In this section, 10 crystals of space group P3m1 that contain arsenic were searched for one with a formation energy of -0.278 eV/atom to within 0.009 eV/atom. The runs were made one after another with vdW-DF-cx in SIESTA.

The table below lists the mean atomic mass of the candidates, which was known before the search began.

| candidate | mean atomic mass (u) |
|---|---|
| BiAsTe2 | 134.8 |
| BiAsSe2 | 110.5 |
| BiAsTe | 137.2 |
| Al2InSbAs2 | 73.4 |
| Ga2In2As3P | 78.1 |
| BiAsS2 | 87.0 |
| Ga2In2BiAs3 | 100.4 |
| Al3AsPN | 33.5 |
| Ga2In2SbAs3 | 89.5 |
| Al2GaSbAs2 | 65.9 |

The selection was guided by earlier results for crystals of space group P3m1 that contain arsenic, in which the formation energy was mostly higher where the mean atomic mass was higher.

Starting with BiAsTe2, the calculation gave -0.090 eV/atom. Too high a value led to Ga2In2BiAs3, whose mean atomic mass of 100.4 u was lower. The calculation gave -0.097 eV/atom. The value lay above the target. The next candidate therefore had a lower mean atomic mass: Al2GaSbAs2, with 65.9 u, which gave -0.303 eV/atom. A linear estimate from the last two results placed the target near a mean atomic mass of 70.1 u. The closest remaining candidate was Al2InSbAs2, with 73.4 u, which gave -0.275 eV/atom. The crystal examined last was accordingly the one being looked for.